The question is at which biaxial strain in the (001) plane the in-plane stress of SiGe (zinc blende) reaches 0.77 GPa, within 0.20 GPa. I answered it with PBEsol calculations in Quantum ESPRESSO. Runs are possible only at -1, -0.5, +0.5 and +1 %.

Run one, at -1 %: -1.53 GPa. The value so far is too low. Since more stretching needs more tensile stress, the next run was +0.5 %, which gave 0.77 GPa. That is close enough to 0.77 GPa, so no further runs are needed.